Which of the crystals of space group Immm has the wanted mean nearest-neighbour distance?

Here it is shown how one of 10 crystals of space group Immm can be found with a mean nearest-neighbour distance within 0.030 Å of 2.239 Å. Each calculation is made with SevenNet-l3i5 in SevenNet 0.13.0 and covers a single candidate. The table below gives the known mean atomic mass of all candidates.

```
candidate  mean atomic mass (u)
Cu4Pt                        90
Hf2SN2                       83
RhRu2                       102
WSi3O8                       33
Mo3PbO8                      52
Sc4InN5                      36
Hf2SiSnO8                    53
Sn3PbO8                      58
Mg2ZnO3                      27
Ni2Pt                       104
```

For crystals of space group Immm, the mean atomic mass and the mean nearest-neighbour distance have mostly risen together in earlier results: a higher mean atomic mass went with a larger mean nearest-neighbour distance. The next candidate is chosen on this basis.

1. The calculation is first made for RhRu2, giving 2.679 Å.
2. The value is too high. The next candidate is therefore Hf2SiSnO8, whose mean atomic mass of 53 u is lower, and 1.923 Å is found for it.
3. A higher mean atomic mass should bring the value up, so Cu4Pt is chosen, with 90 u. Its result is 2.540 Å.
4. The result lies above the target. For this reason Sn3PbO8 is taken next, as its mean atomic mass is lower (58 u). A value of 2.102 Å is obtained.
5. This result is too low, so a crystal with a higher mean atomic mass is chosen next: Hf2SN2, whose mean atomic mass is 83 u. It gives 2.231 Å.

Since the result is close enough to the target, 2.239 Å, this crystal is taken as the answer.